Calculations with PBE in VASP are used to find the biaxial strain in the (10-10) plane at which the volume per atom of CrRe2 (P-3m1) comes to 13.90 Å³, within 0.03 Å³. The choice is limited to -2.4, -1.2, 0, +1.2 and +2.4 %, since these are the only settings at which runs can be made.

The first run, at -2.4 %, gives 13.74 Å³.

Here the value is too low, and stretching a crystal usually gives it more volume. This points to 0 % as the next setting, which yields 14.09 Å³.

A straight line through the last two runs reaches the target at about -1.3 %. The nearest available setting is -1.2 %, which gives 13.92 Å³.

The target, 13.90 Å³, is reached within the tolerance, so the search ends.